Finding the biaxial strain in the (001) plane at which SrCaWMoO8 (I-4) reaches a target density

This section seeks the biaxial strain in the (001) plane that brings the density of SrCaWMoO8 (I-4) to 5.30 g/cm³, within 0.01 g/cm³. The calculations are done with PET-MAD-S 1.6 in UPET 0.3.1. Only the settings 0, +1, +2 and +3 % were available for the runs.

A first run is made at 0 % and gives 5.36 g/cm³.

It is known that stretching a crystal usually lowers its density. With the present value too high, the next run therefore uses +1 %, which yields 5.30 g/cm³.

Here the tolerance is met, and the search stops after two runs in total.